Using TPSS in VASP, I went through 8 crystals of space group R-3m one at a time to find one with a net spin moment per atom of 0.5 μB, allowing 0.1 μB. All structures had been relaxed with PBE first, and the calculations here were done on those.

For each candidate, the density of states near the Fermi level from earlier calculations is shown in the table.

| candidate | DOS within 0.2 eV of the Fermi level (states/eV per atom) |
|---|---|
| CoAg3 | 0.591 |
| PrCuO2 | 1.114 |
| Mn2CdFe4Ge | 1.246 |
| TaVGe2 | 1.043 |
| MgCuO2 | 0.804 |
| Mn2GaAg4Si | 0.323 |
| Mn2CdFe4Sn | 1.189 |
| Mn2CdFe4Pb | 1.138 |

For crystals of space group R-3m, a higher density of states near the Fermi level had mostly gone with a larger net spin moment per atom in earlier results. I chose candidates with that in mind.

I started with MgCuO2, which gave 0.2 μB.

The result fell short, so the next pick was TaVGe2, which has a higher density of states near the Fermi level (1.043 states/eV per atom). That gave 0.3 μB.

Too low, so I moved to a higher density of states near the Fermi level and tried Mn2CdFe4Pb, whose density of states near the Fermi level is 1.138 states/eV per atom. The result was 1.9 μB.

A straight line through the last two results put the target at a density of states near the Fermi level of about 1.055 states/eV per atom. Of the crystals left, PrCuO2 came nearest (1.114 states/eV per atom), and it gave 0.5 μB.

Since that was close enough to 0.5 μB, this crystal was the one sought.